Screening sheets that contain selenium for a given in-plane Young's modulus

Target: in-plane Young's modulus = 65.7 N/m ± 3.0 N/m. Candidates: 14 sheets that contain selenium. Method: PBEsol in Quantum ESPRESSO 7.5, one candidate per run. For each candidate, the mean nearest-neighbour distance is available from earlier calculations. The values are these:

```
candidate	mean nearest-neighbour distance (Å)
MoSeS	2.434
SnSe2	2.710
HfSe2	2.683
TiSe2	2.532
WSe2	2.523
Ga2SeS	2.395
WMoSe4	2.517
InSe	2.648
GeSe2	2.552
TaSe2	2.585
Al2SeS	2.380
MoSe2	2.514
WSeS	2.443
NbSe2	2.587
```

Earlier results for sheets that contain selenium show that those with a larger mean nearest-neighbour distance mostly have a lower in-plane Young's modulus. This guides the choice of the next candidate. Run 1: WMoSe4, 119.5 N/m. Since the value lies above the target, SnSe2 is chosen for its larger mean nearest-neighbour distance of 2.710 Å. It yields 60.8 N/m. From a straight line through the two latest results, the mean nearest-neighbour distance sought is about 2.694 Å, so HfSe2, whose mean nearest-neighbour distance of 2.683 Å is nearest among those remaining, is calculated next. It gives 69.8 N/m. For the target of 65.7 N/m, the results so far and the search rule place the mean nearest-neighbour distance of the wanted crystal between 2.683 Å and 2.710 Å. None of the untried candidates falls within these bounds. The nearest value found was 69.8 N/m, for HfSe2.